# Finding the pressure that gives Pt3Sn (Cu3Au type) a chosen volume per atom

The aim here is a volume per atom of 15.956 Å³ for Pt3Sn (Cu3Au type), to within 0.020 Å³, by adjusting the pressure. Each trial is a calculation with r2SCAN in VASP. It helps to keep in mind that the calculations cover just 0, 2, 4 and 6 GPa, and nothing beyond these settings.

The search opens at 0 GPa, with a result of 16.357 Å³.
It is known that pressure lowers the volume per atom. Because the result obtained so far is too high, the next run uses 2 GPa, and it yields 16.215 Å³.
Following a straight line through the latest two runs leads to roughly 5.6 GPa. At 6 GPa, the closest setting, the value is 15.951 Å³.
The target of 15.956 Å³ has now been reached closely enough, and the search finishes after three runs.